# Adjusting the volume per atom of Mg2PN3 (Cmc2_1) by strain along [001] under uniaxial stress

The question for Mg2PN3 (Cmc2_1) is at which strain along [001] under uniaxial stress its volume per atom reaches 10.682 Å³, within 0.006 Å³. We answer it with r2SCAN calculations in VASP 6.6.1. It is worth keeping in mind that the runs are limited to a fixed set of settings, namely -0.75, 0, +0.75 and +1.5 %.

A first calculation at 0 % yields 10.718 Å³. As stretching a crystal usually gives it more volume, and the present value is too high, the search moves towards -0.75 %. With this setting we obtain 10.679 Å³. With this value inside the tolerance, the search is complete after two runs.